For ScN (rock salt), we search for the biaxial strain in the (001) plane that yields a mean nearest-neighbour distance of 2.2399 Å within 0.0010 Å, running PW91 calculations in VASP. Runs are available at 0, +0.75, +1.5 and +2.25 % and at no other settings.

At 0 %, the first calculation yields 2.2575 Å.

With the first run at the edge of the range and its value too high, every remaining candidate lies on one side. The search turns to +0.75 % and obtains 2.2484 Å.

Drawing a straight line through the two latest results puts the target near +1.45 %. At +1.5 %, the closest setting on offer, the result is 2.2397 Å.

This is within the tolerance of the target value, so the search ends.